Target: a density of 7.603 g/cm³, within 0.200 g/cm³. Candidates: 9 crystals of space group I-43m. Method: r2SCAN in the unnamed code, one calculation at a time.

The table gives the mean atomic mass, known for all candidates.

| candidate | mean atomic mass (u) |
|---|---|
| Co | 58.93 |
| Na3NbSe4 | 59.72 |
| Na3SbS4 | 39.87 |
| Fe | 55.84 |
| Na3PSe4 | 51.98 |
| GaIn3P4 | 67.26 |
| Na3SbSe4 | 63.33 |
| K3SbS4 | 45.91 |
| Na3TaSe4 | 70.73 |

Earlier data on crystals of space group I-43m help here. Those with a higher mean atomic mass tend to have a higher density. So the mean atomic mass points to the next candidate.

The search begins with Co, whose density is 9.011 g/cm³.

Too high. Next comes a crystal with a lower mean atomic mass, Na3PSe4 (51.98 u). Result: 3.536 g/cm³.

The last two results define a straight line. It meets the target near a mean atomic mass of 57.14 u. Closest left: Fe, at 55.84 u, giving 7.660 g/cm³.

The tolerance is met, so this is the crystal we wanted.